The share of Se replaced by S at which the maximum zone-centre vibration frequency of CdSe (zinc blende) reaches 296.2 cm⁻¹, within 2.0 cm⁻¹, was determined from r2SCAN calculations performed with the unnamed code. No runs are possible at settings other than 0, 33.3, 66.7, 83.3 and 100 %.

The first calculation, performed at 33.3 %, yielded 271.8 cm⁻¹. A second run at 0 % was made to determine the direction, since the first value was too low. It yielded 189.6 cm⁻¹. Since the previous change moved the result away from the target, the next run was made on the opposite side, at 66.7 %, yielding 283.4 cm⁻¹. From a straight line through the two most recent points, the target is expected at about 76 %. The run at 83.3 %, the nearest available setting, yielded 290.6 cm⁻¹. A linear estimate based on the last two results places the target near 96 %. The closest available setting is 100 %, at which 296.0 cm⁻¹ was obtained. The target of 296.2 cm⁻¹ is thus met within the tolerance, and the search was concluded after five runs.

The runs described above are summarized below in chronological order.

| share replaced (%) | max. vibration at Γ (cm⁻¹) |
|---|---|
| 33.3 | 271.8 |
| 0 | 189.6 |
| 66.7 | 283.4 |
| 83.3 | 290.6 |
| 100 | 296.0 |